We wish to determine the biaxial strain in the (010) plane that brings the minimum direct gap of Si3SnO8 (Immm) to 3.2 eV, to within 0.1 eV. The calculations are made in VASP with PBEsol. The available settings are limited to -3, -1.5, 0, +1.5 and +3 %, and the answer must be sought among these.

To begin with, we try 0 %, and the result is 3.5 eV. This is too high. Since a single run does not tell us in which direction to go, we make a second run at −1.5 %, which gives 3.9 eV.

The last two runs define a straight line, which crosses the target at approximately +1.1 %. At the nearest available setting, +1.5 %, we obtain 3.2 eV. The value agrees with the target of 3.2 eV within the tolerance, which concludes the search after three runs.

The table below lists all the runs described above, in the order in which they were carried out.

```
strain (%)  minimum direct gap (eV)
0                               3.5
−1.5                            3.9
1.5                             3.2
```